Among 12 crystals that contain niobium, we look for one whose effective hole mass comes to 2.0 mₑ, allowing 0.1 mₑ. The effective hole mass is obtained with PBE in CP2K, candidate by candidate. The crystal structures had been relaxed beforehand with PBEsol.

Earlier calculations give the band gap of each candidate, as listed in the following table.

```
candidate,structure,band gap (eV)
Nb2Sn2Pb4O13,Imm2,1.40
Li4YNbN4,P2/m,1.05
YNbO4,P-4m2,1.69
NbInGe2O6,P4/mmm,0.75
Nb2PbO6,R3,2.68
Li2TaNbS6,R3,0.99
Li4TaNb2BiO12,R3,2.02
NbAlO4,C2/c,2.64
K2Li8NbSbO10,P1,3.66
YNbO4,P2_1,2.60
La3NbO7,Cmcm,2.86
Y2TaNbO8,P-1,3.55
```

Among crystals that contain niobium, a larger band gap has mostly gone together with a larger effective hole mass in earlier results, and the search makes use of this.

We begin with Nb2Sn2Pb4O13, which gives 1.1 mₑ. Since the value falls short of the target, the search moves to Nb2PbO6, whose band gap of 2.68 eV is larger. Its result is 2.0 mₑ. With this result inside the tolerance, the search among the crystals stops here.